Among 14 crystals that contain indium, one with a band gap of 2.8 eV, within 0.1 eV, is sought. The band gap is calculated for one candidate after another with mTASK in VASP. The geometries were taken from an earlier relaxation with r2SCAN. Each candidate is listed below with its mean atomic mass, known in advance.

| candidate | structure | mean atomic mass (u) |
|---|---|---|
| InCuTe2 | P-4m2 | 108 |
| In4AsP3 | P-43m | 78 |
| YScIn2N4 | Cm | 52 |
| In3AsP2 | I-4m2 | 80 |
| Ba3In2O6 | I4/mmm | 67 |
| GaInO3 | R32 | 47 |
| Sc2AlIn2N5 | R3m | 42 |
| GaInCu2Se4 | I-4 | 78 |
| InP | zinc blende | 73 |
| Ga2In3As5 | Imm2 | 86 |
| In2TeS | Pmn2_1 | 97 |
| Al2InAsP2 | I-4m2 | 51 |
| Al2In3P5 | R3m | 55 |
| Al11InO17 | P6_3/mmc | 24 |

The choice is guided by earlier results for crystals that contain indium, in which those with a higher mean atomic mass mostly have a smaller band gap.

For Ba3In2O6, taken first, the band gap is found to be 2.1 eV. This is too low, so a crystal with a lower mean atomic mass is taken next: Al2In3P5, with 55 u. It gives 2.4 eV. A mean atomic mass of about 39 u is estimated for the target by a straight line through the last two points. Sc2AlIn2N5, with 42 u, comes nearest and yields 2.8 eV. The target is met by this crystal, so no further candidates are examined.